To find the pressure that gives CO2 (Cmce) a minimum direct gap of 9.85 eV within 0.02 eV, I ran a series of HISS calculations with the unnamed code. All structures had first been relaxed using HSE06+D3. Only a fixed set of settings could be run, namely 0, 0.5, 1 and 2 GPa.

My first calculation was made at 0 GPa and gave 9.78 eV. Since the first result, taken at the outermost setting, was too low, only one direction was left to explore. The next run used 1 GPa and returned 10.02 eV. According to a linear estimate, the target lies at about 0.29 GPa. The run at 0.5 GPa, as close to this as the settings allow, gave 9.90 eV. This search found no suitable setting. For the neighbouring settings 0 GPa and 0.5 GPa, the results lie on either side of 9.85 eV, each outside the tolerance. I take 0.5 GPa, at 9.90 eV, as the closest, and linear interpolation suggests about 0.29 GPa.

The table below collects each of these runs in chronological order.

```
pressure (GPa)  minimum direct gap (eV)
0                                  9.78
1                                 10.02
0.5                                9.90
```